The aim is to find, by calculation with PBEsol in VASP, the biaxial strain in the (001) plane for which the density of states near the Fermi level of TiRu2W (P4/mmm) equals 0.675 states/eV per atom within 0.009 states/eV per atom. Calculations are available at -3, -1.5, 0, +1.5 and +3 % and at no other settings.

The first run, at +1.5 %, gives 0.752 states/eV per atom. With only one value, and that one above the target, the direction of the next step is not yet known. A run at −1.5 % is therefore added, giving 0.702 states/eV per atom.

According to a straight line through the two most recent results, the target lies at about −3.1 %. Since the nearest setting available is −3 %, the next run is made there and gives 0.674 states/eV per atom. With this result inside the tolerance, the search stops here, having taken three runs.